The aim was to find, among 14 crystals of space group C2, a crystal whose band gap is 5.94 eV to within 0.20 eV. Each candidate was calculated separately using PBEsol in Quantum ESPRESSO. The geometries used here come from an earlier relaxation with PBE. For guidance, the table gives the known mean atomic mass of every candidate.

```
candidate,mean atomic mass (u)
K6TaNbSe16,74
BaNaAgSnSe4,88
TiTa2Si4Ge2,74
MgHfSi2O7,34
Li2HfMoO6,38
Na4IrRuO6,40
SiGe3O8,31
Ta2WSi4Ge2,89
Si3Ge3N8,30
Li2HfWO6,47
Si2CO6,18
Si3GeO8,24
ZnCu4HgSi2Se8,76
K6TaNbO16,32
```

For crystals of space group C2, previous results indicate that the mean atomic mass and the band gap tend to move in opposite directions: where the mean atomic mass is higher, the band gap is mostly smaller. This informs the order of candidates.

The calculation for TiTa2Si4Ge2, the first candidate, gives 0.00 eV. Since the result is below the target, I chose a crystal with a lower mean atomic mass, namely Si2CO6 (18 u), which gave 6.01 eV. The result agrees with 5.94 eV, which identifies this crystal as the one sought.